You wanted to know what strain along [0001] under uniaxial stress brings the transverse strain of AuSn (NiAs type) to -0.147 %, give or take 0.030 %. I ran r2SCAN calculations in the unnamed code to find out. We can run at -1, -0.5, +0.5 and +1 %, but not at anything in between or beyond those.

The first run, at +1 %, gave -0.271 %. Because a crystal that is stretched in one direction usually shrinks across it, a value that is too low tells you which side of the range to search. I therefore went to +0.5 % and got -0.131 %. That falls within the tolerance, so no further runs were needed.